The aim is to find the share of Cl replaced by Br at which KLaCl4 (R-3m) has a volume per atom of 36.2 Å³, within 0.3 Å³. The volume per atom is calculated with PBE in GPAW. Calculations are available only at 0, 25, 50, 75 and 100 %.

The search begins at 75 %, with a result of 35.0 Å³.
Being below the target, this result alone does not show which way to move. A run at 50 % gives 33.8 Å³.
A linear estimate from the last two runs places the target near 100 %. The closest setting that can be run is 100 %, and it gives 36.4 Å³.
This meets the target of 36.2 Å³ within the tolerance, and no further runs are needed.